Our aim is a band gap of 0.64 eV for SrZn2P2 (P-3m1), within 0.01 eV. The setting to vary is the pressure, and each run is a vdW-DF-C09 calculation in SIESTA 5.4.2. Runs can be done at 0, 3, 6 and 12 GPa, but not at any setting in between or beyond.

Our starting point is 6 GPa, which gives 0.77 eV. That is too high, and one run does not show which way to go, so a second run is made at 0 GPa. It gives 0.86 eV. Drawing a straight line through the last two points puts the target near 14.7 GPa, so we run at 12 GPa, the closest setting available, and get 0.65 eV. This lies within the tolerance, and we stop here after three runs.